Using revTPSS in VASP, we search for the biaxial strain in the (110) plane at which the mean nearest-neighbour distance of InAs (zinc blende) equals 2.6346 Å within 0.0010 Å. The settings you can choose from are -1.5, -1, -0.5 and 0 %, and nothing in between can be run.

Starting at −1.5 %, we obtain 2.6279 Å. We move to −0.5 %, since the value so far is too low and stretching a crystal usually moves its atoms apart. This run gives 2.6427 Å.

Fitting a straight line through the last two runs gives about −1.05 % for the target. The next run is therefore at −1 %, the nearest available setting, and gives 2.6352 Å. The result is within the tolerance, and the search is finished after three runs.